## Finding a target electron affinity within films with (11-20) faces that contain chlorine

Here I try to find, out of 12 films with (11-20) faces that contain chlorine, one whose electron affinity is 4.6 eV within 0.1 eV. Each candidate is calculated separately with PBEsol in GPAW.

Earlier calculations provide the mean nearest-neighbour distance for each candidate, as follows.

| candidate | crystal structure | film | mean nearest-neighbour distance (Å) |
|---|---|---|---|
| NaAgBrCl(11-20) | R3m | 8.1 Å | 2.638 |
| Li4PCl(11-20) | R-3m | 10.5 Å | 2.400 |
| RbKCl2(11-20) | R-3m | 9.0 Å | 3.065 |
| Cd2PCl(11-20) | R3m | 4.3 Å | 2.450 |
| Ba2PCl(11-20) | R-3m | 6.9 Å | 3.082 |
| Cd4BiPCl2(11-20) | – | 9 Å, Bi at the surface | 2.549 |
| LiAgCl2(11-20) | R3m | 8.0 Å | 2.361 |
| Cd4AsPCl2(11-20) | – | 9 Å, As at the surface | 2.509 |
| LiInAsCl(11-20) | R3m | 4.2 Å | 2.415 |
| CuAgBrCl(11-20) | P3m1 | 6.0 Å | 2.371 |
| Tl2BrCl(11-20) | R-3m | 4.5 Å | 2.936 |
| Cu2AsCl(11-20) | P3m1 | 5.0 Å | 2.300 |

Earlier results for films with (11-20) faces that contain chlorine show that those with a larger mean nearest-neighbour distance mostly have a smaller electron affinity. I used this to choose among the candidates.

My first calculation is for Ba2PCl(11-20) and gives 2.4 eV. Since the value is below the target, I choose Cd2PCl(11-20), whose mean nearest-neighbour distance is smaller at 2.450 Å. Its result is 3.7 eV. That is too low, so I take a crystal with a smaller mean nearest-neighbour distance next: Cu2AsCl(11-20), with 2.300 Å. It gives 4.6 eV. With this result, the search is complete. This is the crystal I was after.